### Finding the share of Te replaced by Se that gives TaVTe8 (P422) a chosen Young's modulus

The aim is to find the share of Te replaced by Se for which TaVTe8 (P422) has a Young's modulus of 59.49 GPa, with a tolerance of 1.00 GPa. Each run is a calculation with PET-OMat-S in UPET 0.3.1. Calculations are available only at the following settings: 37.5, 50, 87.5 and 100 %.

Starting at 100 %, we obtain 76.98 GPa. With the first run at the edge of the range and its value too high, there is just one direction left. We continue with 50 % and obtain 58.92 GPa.

Since this is within the tolerance, the search is complete. An interpolation between the runs suggests that exactly 59.49 GPa corresponds to about 51.6 %.